# Selecting among crystals that contain bromine by band gap

Among 13 crystals that contain bromine, one with a band gap of 2.097 eV is wanted, to within 0.200 eV. The band gap is obtained for each candidate in turn with PBE, using VASP.

Earlier calculations provide the formation energy of every candidate, as listed in the following table.

```
candidate            formation energy (eV/atom)
Rb2Ge2H5Br (P4/mmm)                      −0.041
NaAgBr2 (P3m1)                           −1.012
CsRbMg2Br6 (P-6m2)                       −1.729
Pd2BrN (P4_2)                             0.380
RbScPBr (R3m)                            −1.259
GePbBr4 (C2/m)                           −0.717
KHgBr3 (R3c)                             −1.024
Na3BrCl2 (P-6m2)                         −1.725
Sr4H4Br3Cl (I4mm)                        −1.467
RbAu2Br3 (Cmcm)                          −0.643
NaInBr4 (R-3m)                           −0.963
RbK3Se2Br12 (P-4m2)                      −0.996
Zn4PTe2Br (Pmm2)                         −0.443
```

Earlier results for crystals that contain bromine show that those with a higher formation energy mostly have a smaller band gap. This trend, which holds for crystals that contain bromine, guides the choice of candidates.

The first calculation, for CsRbMg2Br6, yields 3.922 eV.

Since the result exceeds the target, NaInBr4 is chosen next for its higher formation energy of −0.963 eV/atom. Its value is 0.627 eV.

A linear estimate from the last two results places the target at a formation energy of about −1.305 eV/atom. The nearest remaining candidate is RbScPBr, at −1.259 eV/atom, which yields 2.098 eV.

The crystal sought has therefore been found, after three runs.